### Tuning the density of K6TaNbO16 (C2) by biaxial strain in the (001) plane

At which biaxial strain in the (001) plane does the density of K6TaNbO16 (C2) reach 3.348 g/cm³, within 0.007 g/cm³? This was determined by PBE calculations in VASP. Runs can be carried out at -3, -2, -1 and 0 % and at no other settings.

At -3 %, the initial calculation yields 3.405 g/cm³. The result up to this point is too high. Given that stretching a crystal usually lowers its density, the setting -2 % is taken next, and it gives 3.371 g/cm³. A linear estimate from the last two results places the target near -1.3 %, so the next run is made at -1 %, yielding 3.336 g/cm³. The target of 3.348 g/cm³ lies between the results for -2 % and -1 %, which are neighbouring settings, but neither result falls within the tolerance. The closer of the two is -1 %, with 3.336 g/cm³. Linear interpolation between the two results places the target at about -1.3 %.